**Finding the share of Pd replaced by Ni that gives Ti5Pd3Si8 (Pm) the wanted lattice parameter a**

Using PBEsol in VASP, we look for the share of Pd replaced by Ni at which Ti5Pd3Si8 (Pm) has a lattice parameter a of 6.3000 Å, give or take 0.0100 Å. We can only run the calculation at 0, 33.3, 66.7 and 100 %.

Our first run is at 0 % and gives 6.3329 Å. A first run at the outermost setting gave a value that was too high. The only way to go from there is toward the other end, so we tried 33.3 % next and got 6.2793 Å. The search ends without a match. Results for 0 % and 33.3 %, two neighbouring settings, fall on either side of 6.3000 Å, and neither is close enough. The nearest is 33.3 %, which gave 6.2793 Å. Interpolating linearly between them gives about 20 % for the target.